Using UPET at the PET-OMat-S level, we search for the pressure at which LaAs (rock salt) attains a density of 6.318 g/cm³, to within 0.020 g/cm³. The settings considered here are limited to 0, 1, 2, 3 and 4 GPa.

Starting at 0 GPa, we obtain 5.973 g/cm³. The result to date is too low. It is established that pressure raises the density, so the search continues with 1 GPa, for which a value of 6.068 g/cm³ is obtained. A linear estimate based on the last two runs places the target near 3.6 GPa. The closest setting available is 4 GPa, which yields 6.320 g/cm³. The result agrees with 6.318 g/cm³ to within the tolerance, so the search ends here, after three runs in total.

The runs described above are listed below in the order in which they were carried out.

| pressure (GPa) | density (g/cm³) |
|---|---|
| 0 | 5.973 |
| 1 | 6.068 |
| 4 | 6.320 |